**A target band gap among crystals that contain bismuth**

The search covers 13 crystals that contain bismuth and seeks a band gap of 1.310 eV, within 0.090 eV. Each step is one WC calculation in Quantum ESPRESSO. The geometries come from a prior relaxation with PBE.

Each candidate's mean atomic mass, known in advance, is given below.

| candidate | mean atomic mass (u) |
|---|---|
| BaHfBiAs (R3m) | 149.9 |
| KBiS2 (R-3m) | 78.0 |
| BiSb (rock salt) | 165.4 |
| Zr3Mo3Bi2 (R32) | 122.4 |
| ScBiSb2Te3Se3 (Pm) | 111.7 |
| Cs3BiSbI9 (P3m1) | 133.7 |
| Al4BiP3 (Amm2) | 51.2 |
| Hf6CoBi2 (P-62m) | 172.0 |
| Ba2Bi2O5 (P2_1/c) | 85.8 |
| Cs3BiSbBr9 (P3m1) | 103.5 |
| BiAsO4 (Cmcm) | 58.0 |
| Hf12CoAgBi4 (P-62m) | 174.7 |
| Rb2Al2BiSbO7 (P3m1) | 51.4 |

The choice uses a trend from earlier results for crystals that contain bismuth: where the mean atomic mass is higher, the band gap is mostly smaller.

1. BiSb is calculated first and gives 0.000 eV.
2. The value falls short of the target, so the choice moves to a lower mean atomic mass. ScBiSb2Te3Se3 (111.7 u) gives 0.788 eV.
3. The last two results give a linear estimate of about 76.1 u for the mean atomic mass. Among the rest, KBiS2 (78.0 u) is nearest. It gives 1.319 eV.

That is the crystal we were looking for, found after three runs.